Identifying, among crystals that contain chlorine, a crystal with the required band gap

To identify, among 11 crystals that contain chlorine, a crystal with a band gap of 2.97 eV to within 0.07 eV, HSE06@PBE calculations in GPAW are carried out for one candidate after another. Structural relaxation had been carried out in advance with rVV10.

The mean atomic mass is already known for every candidate and is listed in the following table.

```
candidate  structure  mean atomic mass (u)
Sn4NClF4          Cm                 60.03
Ag2ReCl6         R-3                 68.29
Tl2ICl          Amm2                142.78
Ge4NClF4          Cm                 41.60
CdGe2Cl6       P-3m1                 52.26
In2ICl          Amm2                 98.00
MoCl3           C2/m                 50.58
Li2ReCl6         R-3                 45.87
Au2ReCl6         R-3                 88.09
Na2ReCl6         R-3                 49.43
Pb4NClF4          Cm                 95.42
```

In earlier results for crystals that contain chlorine, the mean atomic masses and band gaps have mostly moved in opposite directions, a higher mean atomic mass usually meaning a smaller band gap. The selection follows this pattern.

1. First in line is Au2ReCl6, with a calculated band gap of 1.81 eV.
2. This is too low, so a crystal with a lower mean atomic mass is taken next: Ge4NClF4, whose mean atomic mass is 41.60 u. It gives 3.56 eV.
3. The two most recent results, taken as lying on a straight line, indicate a mean atomic mass of approximately 57.27 u. Sn4NClF4, with 60.03 u, is closest to this and yields 2.60 eV.
4. On a linear estimate from the last two results, the target corresponds to a mean atomic mass of roughly 52.93 u. The closest remaining candidate is CdGe2Cl6, at 52.26 u, which yields 3.52 eV.

No crystal meeting the target of 2.97 eV was found. On the basis of the results and of the rule by which candidates were chosen, its mean atomic mass ought to lie between 52.26 u and 60.03 u. None of the untried candidates falls there, and the closest result, that of Sn4NClF4, was 2.60 eV.